### Selection of a crystal by elastic constant C33 from crystals that contain tin

The task was to identify which of 12 crystals that contain tin has an elastic constant C33 of 42.42 GPa within 10.00 GPa. The elastic constant C33 was computed successively for individual candidates with SevenNet-0+D3(BJ) in SevenNet. The following table gives the mean nearest-neighbour distance of the candidates, taken from earlier calculations.

\begin{tabular}{lr}
\hline
candidate & mean nearest-neighbour distance (Å) \\
\hline
Mg2GeSnO6 (R3) & 1.97 \\
Hf2SiSnO8 (I-4m2) & 1.85 \\
HfSi2SnO8 (I-4m2) & 1.72 \\
NaSn2BiO6 (P4/mmm) & 2.18 \\
Sn3Se5S (P3m1) & 2.71 \\
ZrHf2SnS8 (I-42m) & 2.52 \\
LiSn2BiO6 (P4/mmm) & 2.18 \\
Zn2GeSnO6 (R3) & 1.96 \\
MgCdSn2O6 (R3) & 2.08 \\
RbKSn2O3 (R-3m) & 2.33 \\
SnSiO4 (R-3m) & 1.74 \\
Si6SnC7 (R3m) & 1.90 \\
\hline
\end{tabular}

For crystals that contain tin, earlier results indicate that the elastic constant C33 is mostly lower where the mean nearest-neighbour distance is larger. The search made use of this relation.

1. We began with LiSn2BiO6, for which the elastic constant C33 is 317.24 GPa.
2. The value lies above the target. The next candidate, ZrHf2SnS8, has a larger mean nearest-neighbour distance of 2.52 Å and gives 142.61 GPa.
3. To lower the result, we selected a crystal with a larger mean nearest-neighbour distance: Sn3Se5S, at 2.71 Å. Its calculation yields 42.85 GPa.

As this value matches the target within the tolerance, the search ends with this crystal, after three runs in total.